# Finding the biaxial strain in the (001) plane that gives FeNi2Pt (Pmmm) a target volume per atom

This search looks for the biaxial strain in the (001) plane that brings the volume per atom of FeNi2Pt (Pmmm) to 11.92 Å³, to within 0.02 Å³, using PBEsol calculations in VASP 6.6.1. Runs are available only at the following settings: -0.8, 0, +0.8 and +1.6 %.

A first calculation at +0.8 % gives 12.03 Å³. The result is too high, and because stretching a crystal usually gives it more volume, the search moves to -0.8 %. This run gives 11.84 Å³. Drawing a straight line through the last two results puts the target near -0.13 %. The next run uses 0 % and gives 11.93 Å³. The target is met at 0 %, with 11.93 Å³. This took three runs.